For 10 films with (11-20) faces that contain carbon, the density of states near the Fermi level is not yet known. The crystal that reaches 0.56 states/eV per atom, within 0.01 states/eV per atom, is located by calculating the candidates successively with PBE in VASP. The table below gives, for each candidate, the mean nearest-neighbour distance obtained in earlier calculations.

```
candidate,crystal structure,film,mean nearest-neighbour distance (Å)
VAlC2(11-20),P3m1,5.1 Å,1.88
HfNbC2(11-20),R-3m,4.8 Å,2.20
Ti2CN(11-20),R-3m,9.1 Å,2.06
Y2C(11-20),–,"7 Å, Y at the surface",2.29
WSiC2(11-20),R3m,9.3 Å,1.91
ZrHfCN(11-20),P3m1,8.0 Å,2.18
NbSiC2(11-20),R3m,9.6 Å,1.92
Ta2SeC(11-20),P-6m2,7.9 Å,2.27
TaNbCN(11-20),P3m1,4.5 Å,2.11
TaC(11-20),WC type,6.1 Å,2.12
```

Within films with (11-20) faces that contain carbon, earlier calculations show that a higher density of states near the Fermi level mostly accompanies a larger mean nearest-neighbour distance. Candidates are chosen with this in mind. The first candidate is NbSiC2(11-20), for which the density of states near the Fermi level comes out as 0.33 states/eV per atom. Being too low, this result points to a crystal with a larger mean nearest-neighbour distance. The choice falls on TaC(11-20) (2.12 Å), which yields 0.50 states/eV per atom. The last two results, joined by a straight line, suggest a mean nearest-neighbour distance of about 2.19 Å. Among the candidates not yet calculated, ZrHfCN(11-20) (2.18 Å) is closest. It gives 0.51 states/eV per atom. Since the value is too low, HfNbC2(11-20) is calculated next, its mean nearest-neighbour distance (2.20 Å) being larger. The result is 0.56 states/eV per atom. This crystal therefore meets the requirement, and the search ends.